# The thickness of a film with (11-20) faces that gives Zn4Te2SeS (P3m1) a chosen electron affinity

Here, PBEsol calculations in GPAW 26.7.0 locate the thickness of a film with (11-20) faces that gives Zn4Te2SeS (P3m1) an electron affinity of 3.50 eV to within 0.02 eV. Runs are possible at 4.1, 6.1, 8.2 and 10.2 Å only.

The first run, at 6.1 Å, gives 3.45 eV. The result lies below the target. A second run at 10.2 Å shows the direction and gives 3.61 eV. The runs at 6.1 Å and 10.2 Å enclose the target. A run at 8.2 Å, between them, gives 3.50 eV. With this result inside the tolerance, the search concludes after three runs.

The table below lists every run described above, in the order of execution.

```
thickness (Å)  electron affinity (eV)
6.1                              3.45
10.2                             3.61
8.2                              3.50
```